At what biaxial strain in the (001) plane does the strain normal to the plane of InP (zinc blende) reach 2.36 %, within 0.20 %? Calculations with GFN1-xTB in tblite 0.8.0 answer this question. Runs are possible at -2, -1, +1 and +2 % and at no other setting.

A first calculation at −1 % gives 1.23 %.

At this stage the value is too low. Because a crystal that is stretched in a plane usually gets thinner across it, the search moves to −2 %. The result is 2.45 %.

At −2 %, the value of 2.45 % lies within the tolerance. The search ends after two runs.

Interpolation puts the setting for exactly 2.36 % at about −1.93 %.